Ru6WMo (P-6m2): setting the density of states near the Fermi level by share of Ru replaced by Ag

For Ru6WMo (P-6m2), we search for the share of Ru replaced by Ag that gives a density of states near the Fermi level of 0.71 states/eV per atom, with a tolerance of 0.01 states/eV per atom. The calculations use LAK in VASP 6.6.1. We did not relax the structures with the same method. They had already been relaxed with r2SCAN. The settings we are able to run are 0, 5.56, 8.33 and 16.67 %, and no others.

At 5.56 %, our first calculation gives 0.84 states/eV per atom.

That is too high. One run does not tell us which way to go, so we make a second run at 16.67 %, which gives 0.71 states/eV per atom. The result lies within the tolerance, which completes the search.